We searched for the biaxial strain in the (0001) plane that brings the strain normal to the plane of Al3Ga3SbAs5 (P3m1) to 0.755 % within 0.090 %, calculating each setting with r2SCAN in the unnamed plane-wave code. Calculations are available only at -2, -1, +1 and +2 %, so the answer is limited to these settings.

The first run, at -2 %, gives 0.930 %. It is known that a crystal that is stretched in a plane usually gets thinner across it. As the value so far is too high, the search turned to +1 %, where the result was -0.444 %. Since the results at -2 % and +1 % bracket the target, the next run was at -1 %, in between. It gives 0.458 %. The neighbouring settings -2 % and -1 % bracket the target of 0.755 %, but both results fall outside the tolerance, and the search stops without a match. The nearest result is 0.930 % at -2 %. Joining the two results by a straight line gives about -1.6 % for the target.